For ZnSiN2 (R3m), the pressure is to be found at which the density equals 5.10 g/cm³ within 0.01 g/cm³. To this end, a series of calculations is performed in SIESTA with PBEsol+D3. Runs were possible at 0, 3, 6 and 9 GPa only, and the discussion below is confined to these settings.

At 0 GPa, the initial calculation yields a value of 4.88 g/cm³. At 6 GPa, the calculation gives 5.03 g/cm³. This setting was selected because the preceding value was too low and because pressure raises the density. A straight line through the last two results reaches the target at about 8.8 GPa. The nearest available setting is 9 GPa, which gives 5.10 g/cm³. The result agrees with the target of 5.10 g/cm³ to within the tolerance, so no further runs are required.